Target: a change in volume per atom of -1.18 %, within 0.10 %, for one of 9 cadmium-doped crystals. Calculations are done one at a time with PBEsol in VASP.

From previous calculations, the distance to the site's neighbours of each candidate is listed below.

\begin{tabular}{lrrr}
\hline
candidate & crystal structure & defect & mean distance to neighbours (Å) \\
\hline
AlInSbAs & R3m & Cd-doped, cell of 32 atoms & 2.693 \\
MgIn2 & I4/mmm & Cd-doped, cell of 27 atoms & 3.199 \\
Li11Mg & P-6m2 & Cd-doped, cell of 48 atoms & 3.007 \\
LiAg3O2 & Ibam & Cd-doped, cell of 24 atoms & 2.252 \\
Ti6AuIr & Pm-3 & Cd-doped, cell of 32 atoms & 2.849 \\
AlGa2In3P6 & P3m1 & Cd-doped, cell of 36 atoms & 2.535 \\
Al2SbP & Pmm2 & Cd-doped, cell of 24 atoms & 2.590 \\
AlGaB2N4 & R3m & Cd-doped, cell of 32 atoms & 2.076 \\
NaH & rock salt & Cd-doped, cell of 32 atoms & 2.297 \\
\hline
\end{tabular}

Among cadmium-doped crystals, a larger distance to the site's neighbours mostly goes with a smaller change in volume per atom, according to earlier results. The choice follows this.

Run 1 is Cd-doped Al2SbP. Result: 1.00 %. Since the value is too high, a crystal with a larger distance to the site's neighbours is chosen next. This is Cd-doped Li11Mg, with 3.007 Å, and it gives -1.24 %. That matches. Search done after two runs.